# A target density among crystals of two elements

This section searches 12 crystals of two elements for one with a density of 3.3 g/cm³, to within 0.3 g/cm³. Candidates are calculated one at a time with PBEsol in VASP.

The table below lists the candidates together with their mean atomic mass, which is already known.

| candidate | mean atomic mass (u) |
|---|---|
| TeSe (P4/mmm) | 103.3 |
| SrCd4 (I4/mmm) | 107.5 |
| NiCu3 (I4/mmm) | 62.3 |
| EuSe (rock salt) | 115.5 |
| AgMo (Pmma) | 101.9 |
| BeS3 (P-42_1m) | 26.3 |
| Al3Au (I4/mmm) | 69.5 |
| CdBr2 (fluorite) | 90.7 |
| LiO (P4_2/mnm) | 11.5 |
| NiMo (WC type) | 77.3 |
| PbH4 (Cmcm) | 42.2 |
| GaRu (CsCl type) | 85.4 |

Among crystals of two elements, earlier results show that those with a higher mean atomic mass mostly also have a higher density. This trend guided the choice of candidates.

1. For GaRu, the first candidate, the density is 10.6 g/cm³.
2. As this is above the target, the next candidate is LiO, whose mean atomic mass of 11.5 u is lower. Its calculation yields 2.0 g/cm³.
3. By a linear estimate from the last two runs, the target lies at a mean atomic mass of about 22.7 u. The calculation for the nearest remaining candidate, BeS3 with 26.3 u, gives 2.3 g/cm³.
4. A straight line through the last two results puts the target at a mean atomic mass of about 75.6 u. Of the remaining candidates, NiMo comes nearest, with 77.3 u, and it gives 9.9 g/cm³.
5. A linear estimate from the two most recent results places the target near a mean atomic mass of 33.0 u. Among the crystals left, PbH4, with 42.2 u, is closest and yields 6.1 g/cm³.

The search therefore ends here. Following the guiding rule and the values computed so far, a mean atomic mass between 26.3 u and 42.2 u would be expected for the crystal sought, although no untried candidate falls between these two values. The nearest result, against a target of 3.3 g/cm³, was 2.3 g/cm³ for BeS3.